Mean nearest-neighbour distance of Sn4TeSeS2 (Pm) as a function of biaxial strain in the (100) plane

The aim was to find the biaxial strain in the (100) plane for which the mean nearest-neighbour distance of Sn4TeSeS2 (Pm) equals 2.7070 Å within 0.0006 Å. All runs used rev-vdW-DF2 in VASP 6.6.1. Calculations are available only at the following settings: -1, -0.5, 0, +0.5 and +1 %.

The first setting, 0 %, gives a value of 2.7102 Å. It is known that stretching a crystal usually moves its atoms apart. As the value so far was too high, the search moved to −1 %, where the result was 2.7042 Å. A linear estimate from the last two results places the target near −0.53 %. At the closest available setting, −0.5 %, we obtain 2.7072 Å. With the target of 2.7070 Å reproduced within the tolerance, the search is complete.